The aim here is to find the pressure at which HgI (I4/mmm) has a band gap of 2.51 eV to within 0.04 eV. We address this with PBE0@PBE in GPAW. All structures were taken from an earlier relaxation with r2SCAN+D3(BJ). Runs are available at 0, 1, 2 and 3 GPa and at no other settings.

A first run at 0 GPa returns 2.83 eV. Because the first run was already at a limit of the range and came out too high, the remaining choices all fall on one side. 1 GPa was next in line and produced 2.50 eV. This is within the tolerance of the target value, so the search ends here after two runs. If we interpolate between the calculated points, a value of exactly 2.51 eV corresponds to about 0.97 GPa.